## Finding the biaxial strain in its plane that gives WMoS4 (single layer) a chosen electron affinity

This search asks which biaxial strain in its plane gives WMoS4 (single layer) an electron affinity of 4.11 eV, with a tolerance of 0.02 eV. The answer comes from a series of calculations with HSEsol in VASP. For these calculations we started from crystal structures that had been relaxed with PBEsol. Only -1.5, -0.75, 0, +0.75 and +1.5 % are available as settings for the runs, and any answer must be chosen from among them.

The first run is made at 0 % and gives a value of 3.86 eV. The value is below the target. Since one run does not show the direction, we try +0.75 % next and get 3.99 eV. From a linear estimate based on the latest two runs, the target should be reached at about +1.44 %. We choose +1.5 % as the nearest setting and obtain 4.12 eV. The result lies within the tolerance, which means the search is finished. Reaching 4.11 eV took three runs.